## Screening crystals of space group P3m1 for a target mean nearest-neighbour distance

Which of 9 crystals of space group P3m1 reaches a mean nearest-neighbour distance of 2.4341 Å within 0.0200 Å? We answer this by calculating each candidate in turn with MACE-MPA-0 in MACE 0.3.16.

Each candidate comes with a known mean atomic mass, listed below.

| candidate | mean atomic mass (u) |
|---|---|
| CeYO3 | 55 |
| Zn3SiS | 51 |
| GaIn5SbAs5 | 95 |
| HfNb4VN6 | 57 |
| Co2Ag5Pd2Sn3 | 102 |
| Zn6SeS5 | 53 |
| MnCdAsI | 92 |
| ScAl4InN6 | 29 |
| In4SbAsN2 | 85 |

The choice follows a trend in earlier results for crystals of space group P3m1: a higher mean atomic mass usually comes with a larger mean nearest-neighbour distance. CeYO3 comes first and gives 2.3300 Å. The value falls short, so we move to In4SbAsN2, with a higher mean atomic mass of 85 u. It returns 2.3724 Å. The result falls short of the target. We therefore pick MnCdAsI, whose mean atomic mass is higher at 92 u, and obtain 2.8091 Å. After three runs, the search ends without a match. The results so far and the search rule place the mean atomic mass of the wanted crystal between 85 u and 92 u, yet none of the untried candidates falls in that range. The closest result belongs to In4SbAsN2, at 2.3724 Å.